Which of 15 crystals of space group Cm that contain selenium has a density of 7.543 g/cm³, within 0.100 g/cm³? The search answers this by calculating one candidate at a time with PBE+D3(BJ) in VASP 6.6.1.

The following table gives the mean atomic mass of each candidate, known beforehand.

```
candidate      mean atomic mass (u)
NbSnSe2S2                      72.3
HgSnSe2                       119.3
HfSnSeS3                       78.7
TiSnSe2S2                      64.8
Mo2Se3S                        76.8
AlInTeSe2                      85.5
ZrPtTeSe3                     108.5
WMo2Se6                        94.4
BiSb3Te3Se3                   119.4
HfPt2TeSe2S3                  105.6
Hf2TeSe3                      120.2
AlGa2In3Se4S2                  74.2
In2Sb2Te5Se                   119.0
BiSb3Te2Se2S2                 105.2
W2Se3S                        106.1
```

Within crystals of space group Cm that contain selenium, the density is mostly higher where the mean atomic mass is higher. This rule from earlier results directs the search.

1. Candidate 1 is AlInTeSe2, with a density of 5.572 g/cm³.
2. This is below the target. The next crystal is In2Sb2Te5Se, whose mean atomic mass of 119.0 u is higher. It gives 6.617 g/cm³.
3. The value is below the target. The next candidate should have a higher mean atomic mass. Hf2TeSe3 has 120.2 u, and it gives 7.833 g/cm³.
4. Too high a value calls for a lower mean atomic mass. The next candidate is HgSnSe2, at 119.3 u. The result is 7.533 g/cm³.

This is within the tolerance. This crystal is the one sought.